A crystal with a set formation energy, sought among crystals of space group P3m1 that contain carbon

The task is to find, among 13 crystals of space group P3m1 that contain carbon, a crystal whose formation energy is 0.63 eV/atom, with a tolerance of 0.06 eV/atom. Each candidate is calculated in turn using PBE in CP2K.

The table below lists the volume per atom of each candidate, taken from earlier calculations.

| candidate | volume per atom (Å³) |
|---|---|
| TiMoC | 12.713 |
| HfMoCN | 11.170 |
| Hf3Mo3C2N4 | 11.328 |
| HfSi5Ge3C3 | 15.342 |
| Si5Sn3C4 | 16.691 |
| WMoC2 | 12.657 |
| ZrWC | 14.399 |
| NbSi3C4 | 11.367 |
| Si5Pb3C4 | 17.874 |
| SiSnC | 17.834 |
| VGaC2 | 12.409 |
| WMoSiC | 12.615 |
| TaGeSnC | 18.955 |

Within crystals of space group P3m1 that contain carbon, earlier calculations suggest that a larger volume per atom usually comes with a higher formation energy. That tendency guides which candidate is tried next. We start with HfSi5Ge3C3. Its formation energy is 0.14 eV/atom. The result is below the target. We therefore move to a larger volume per atom and take Si5Pb3C4 (17.874 Å³), which gives 0.76 eV/atom. The last two results, taken on a straight line, point to a volume per atom of about 17.343 Å³. We therefore take SiSnC, whose volume per atom of 17.834 Å³ is nearest, and obtain 0.59 eV/atom. Since this agrees with 0.63 eV/atom, the crystal sought has been found, after three runs.